Here we look for a crystal with an ionisation energy of 5.06 eV, within 0.07 eV, among 8 films that contain magnesium. One candidate at a time is calculated with PBE+rVV10L using VASP. For the geometry, the structures were taken as relaxed earlier with PBEsol. Here is the band gap of every candidate, taken from earlier calculations:

```
candidate	crystal structure	film	band gap (eV)
Mg2ZnO3(10-10)	P-3m1	5.2 Å	1.28
MgTiBi2O6(11-20)	R-3	11.3 Å	1.97
MgZr2O5(001)	Cmcm	5.2 Å	3.43
MgSnN2(11-20)	R3m	6.8 Å	0.42
KMg3Tl2Bi3(100)	–	7 Å, Tl at the surface	0.24
KMgBi(100)	–	7 Å, K at the surface	0.33
SrMg4PbC2O2(11-20)	–	8 Å, Pb at the surface	0.53
MgGeO3(0001)	R-3	9.2 Å	3.76
```

Here a trend helps: among films that contain magnesium, a larger band gap mostly goes with a higher ionisation energy, according to earlier results. This guides which candidate to try next.

Starting with MgZr2O5(001), the calculation yields 5.45 eV. That is too high, so next is a crystal with a smaller band gap: MgTiBi2O6(11-20), at 1.97 eV. It gives 5.69 eV. Here MgTiBi2O6(11-20) breaks the rule of thumb, since its result lies further from the target. This shows that band gap is not everything, so we keep searching. Because the result is too high, we choose Mg2ZnO3(10-10), whose band gap of 1.28 eV is smaller. Its result is 5.56 eV. The value lies above the target. A crystal with a smaller band gap is therefore next: MgSnN2(11-20), whose band gap is 0.42 eV. It gives 5.10 eV. This is the crystal we were looking for, so the search is finished.